I want the biaxial strain in the (110) plane at which GaP (zinc blende) has a phonon-limited hole mobility at 300 K normal to the strained plane of 533.60 cm²/(V s), to within 30.00 cm²/(V s). To find it, I run PBEsol calculations in Quantum ESPRESSO. Mobilities combine HSE06 bands (VASP) with GGA electron–phonon couplings (Quantum ESPRESSO). Runs are only possible at -0.5, 0, +0.5 and +1 %.

At −0.5 % I obtain 148.17 cm²/(V s). Starting from the extreme setting gave a value that is too low, so I move inward to +0.5 %. The result is 525.29 cm²/(V s). That is close enough to the target of 533.60 cm²/(V s), and I stop.